Which share of Ge replaced by Sn brings the volume per atom of Ge (diamond) to 36.494 Å³, give or take 0.600 Å³? The answer comes from PBE calculations in VASP 6.6.1. At present, the runs are limited to 0, 25, 50, 75 and 100 %.

A first calculation at 0 % yields 23.864 Å³. A first run at the edge of the range gave a value that was too low. Because settings remain on one side only, 25 % is tried next. It gives 26.890 Å³.

That step moved in the right direction without reaching the target. A run at 75 %, further on, gives 33.340 Å³. The last two runs, joined by a straight line, point to about 99 %. The nearest setting available is 100 %, and it gives 36.796 Å³. That result is close enough to 36.494 Å³, and the search stops after four runs.